This section asks one question. What pressure gives Ca4BiAs (I4mm) a lattice parameter c of 16.2388 Å, within 0.0090 Å? Runs with PET-OMAD-S in UPET settle it. The calculations can be done at 0, 0.5, 1, 1.5 and 2 GPa only.

The first run, at 0 GPa, gives 16.2954 Å. The value so far is too high. It is known that pressure usually shortens the lattice parameters. The next run therefore used 1 GPa and gave 16.1959 Å. A straight line through the last two runs reaches the target at about 0.57 GPa. The nearest available setting is 0.5 GPa. It gives 16.2448 Å. The result lies within the tolerance. No further runs are needed.